### Which of the crystals of space group P-3m1 that contain oxygen has the wanted band gap

We look among 10 crystals of space group P-3m1 that contain oxygen for one whose band gap is 2.7 eV, to within 0.1 eV. Each candidate is calculated separately with PBE in CP2K. Before these calculations, the structures had been relaxed with LDA.

Each candidate with its mean atomic mass, which we already have:

```
candidate,mean atomic mass (u)
Sr3HfTi2O9,45.41
Sr3Ti2SnO9,41.42
Ba2SrTi3O9,43.32
Sr3ZrTi2O9,39.59
BaSr2Ti3O9,40.01
Sr3Ti2PbO9,47.32
Na3Ta2SbO9,46.44
Al2GaInO6,33.45
LaYO3,55.16
Ba3SrTa2O9,67.03
```

Earlier results for crystals of space group P-3m1 that contain oxygen show that those with a higher mean atomic mass mostly have a larger band gap. That guides the choice here.

1. First candidate: Ba2SrTi3O9. Its band gap comes out at 1.9 eV.
2. The result is below the target, so we move to a higher mean atomic mass. LaYO3 has 55.16 u and gives 4.0 eV.
3. A linear estimate puts the required mean atomic mass at about 47.83 u. Among the remaining crystals Sr3Ti2PbO9, at 47.32 u, is nearest. Its result is 2.7 eV.

So this is the crystal we were looking for.